## Screening crystals that contain silver for a desired maximum zone-centre phonon frequency without LO shift

The question considered here is which of 13 crystals that contain silver reaches a maximum zone-centre phonon frequency without LO shift of 573.43 cm⁻¹ to within 20.00 cm⁻¹. Calculations in MACE with MACE-MPA-0 address it, candidate by candidate. For each candidate, the mean nearest-neighbour distance has been determined in previous calculations, as summarised in the table below.

```
candidate	mean nearest-neighbour distance (Å)
In5Cu6Ag (P3m1)	2.6608
BeAg2SnSe4 (I-4)	2.3974
NaAg7O4 (R-3m)	2.0987
NaAgBrCl (R3m)	2.8648
InFeAgPd (F-43m)	2.7955
AgRuSO (R3m)	2.3179
InAgAu3 (P3m1)	2.7888
Li6AgBiO6 (R-3m)	2.0332
In4Ag3Sn (P4mm)	3.0830
Li4ZnAg2Si (R3m)	2.6278
Ni2AgSn (Heusler)	2.6750
CoCu2Ag (P6/mmm)	2.5399
ZnAg2O2 (P2_1/c)	2.0721
```

Earlier results for crystals that contain silver show that those with a larger mean nearest-neighbour distance mostly have a lower maximum zone-centre phonon frequency without LO shift. This tendency guides the choice of candidates here.

1. Starting with Li4ZnAg2Si, the calculated maximum zone-centre phonon frequency without LO shift is 376.39 cm⁻¹.
2. Since the result falls short of the target, the next candidate is chosen with a smaller mean nearest-neighbour distance. This is AgRuSO, with a mean nearest-neighbour distance of 2.3179 Å, and its calculation yields 305.01 cm⁻¹.
3. Against the expected tendency, AgRuSO takes the value further from the target. Evidently, the mean nearest-neighbour distance does not determine the outcome on its own. To raise the result, a candidate with a smaller mean nearest-neighbour distance is selected, namely Li6AgBiO6 (2.0332 Å). It yields 579.31 cm⁻¹.

This crystal is therefore the one that was sought, and the search ends after three runs.